Which of 9 crystals of space group Imm2 that contain oxygen has a band gap of 0.466 eV, within 0.090 eV? I calculate the band gap candidate by candidate with SCAN in VASP. All structures used here had first been relaxed with r2SCAN.

Known beforehand is the mean atomic mass of each candidate, as listed here:

```
candidate,mean atomic mass (u)
ZrTiSnPbO6,56
AlGaCu2O4,36
ZrNbSnPbO6,61
Zn2CdO3,49
Zr2SiGeO8,34
ScGaCu2O4,38
LaSc3O6,37
ZrHfTi2O8,41
GaInCu2O4,47
```

Earlier results for crystals of space group Imm2 that contain oxygen show that those with a higher mean atomic mass mostly have a smaller band gap. I use this to guide the choice of the next candidate.

1. Run 1: ScGaCu2O4, with a band gap of 1.683 eV.
2. With the result above the target, I go to a higher mean atomic mass and calculate GaInCu2O4 (47 u). It gives 0.789 eV.
3. Linear estimate from the last two results: the target at a mean atomic mass near 50 u. The closest remaining candidate is Zn2CdO3, with 49 u, and it yields 0.484 eV.

With this crystal the target is met, and I end the search after three runs.